**The minimum direct gap of crystals that contain zirconium: locating a target value**

The question to be answered is which of 10 crystals that contain zirconium has a minimum direct gap of 0.658 eV, within 0.100 eV. The minimum direct gap is calculated for one candidate at a time with PBE in VASP.

Earlier calculations provide the mean nearest-neighbour distance for every candidate, as given in the following table.

```
candidate,mean nearest-neighbour distance (Å)
ZrHf2SiSe8 (Cm),2.525
ZrHfTiGeO8 (I-4),1.882
ZrSn3S8 (R-3m),2.599
SrZr2PbO6 (P4mm),2.165
Zr2TiPb3O9 (Amm2),2.072
Ba3Zr2SnO9 (P4/mmm),2.276
Zr3Sn2Pb5O15 (R3m),2.136
Li2ZrAlBO6 (R3m),1.731
SrZrFe2O6 (R32),2.019
BaZr2PbO6 (P4/mmm),2.275
```

For crystals that contain zirconium, earlier results indicate that the minimum direct gap is mostly smaller where the mean nearest-neighbour distance is larger. This trend is used in choosing the next candidate.

The first candidate chosen is Zr3Sn2Pb5O15. Its minimum direct gap is calculated as 2.648 eV.

Since the result exceeds the target, the next candidate should have a larger mean nearest-neighbour distance. ZrSn3S8 is chosen (2.599 Å), and 0.743 eV is obtained.

The search is concluded here, as this crystal gives the required value.